At which biaxial strain in the (001) plane does the mean nearest-neighbour distance of W3Si4Ge2 (Cm) equal 2.6500 Å, within 0.0010 Å? PET-OMat-S calculations in UPET are used to answer this. Runs are available at 0, +0.75, +1.5 and +2.25 % and at no intermediate or further settings.

The first calculation is done at 0 % and gives 2.6267 Å. It is known that stretching a crystal usually moves its atoms apart. With the current value too low, this points to +1.5 % as the next setting. The run gave 2.6427 Å. A linear estimate from the last two results gives about +2.18 %. The closest setting that can be used is +2.25 %, and it gives 2.6499 Å. This is sufficiently close to the target of 2.6500 Å, so the search ends after three runs.